**Matching a wanted minimum direct gap within crystals of space group Cmcm**

Which of 10 crystals of space group Cmcm has a minimum direct gap of 4.531 eV, within 0.200 eV? The minimum direct gap is calculated with HSE06@PBE in GPAW 26.7.0, one candidate at a time. These calculations start from structures relaxed beforehand with PBEsol.

Each candidate is listed below with its known mean atomic mass.

```
candidate  mean atomic mass (u)
LiH2BrO                    21.0
PbBiClO2                   96.7
LaAlO3                     42.8
MgSeO4                     27.9
Li2SeO4                    22.4
NaH2ClO                    15.3
Al4O5                      20.9
MgGeO3                     29.0
InCl                       75.1
WMoO6                      47.0
```

In earlier results for crystals of space group Cmcm, the mean atomic mass and the minimum direct gap mostly move in opposite directions. A higher mean atomic mass thus points to a smaller minimum direct gap. This guides the choice.

1. LiH2BrO is calculated first. It gives 5.837 eV.
2. The result is too high. We turn to a higher mean atomic mass and choose WMoO6 (47.0 u). It yields 1.521 eV.
3. From the last two results, a linear estimate gives a mean atomic mass of about 28.9 u. Among the remaining crystals, MgGeO3 is nearest, at 29.0 u. The calculation gives 4.539 eV.

The crystal matches the target within the tolerance. The search ends.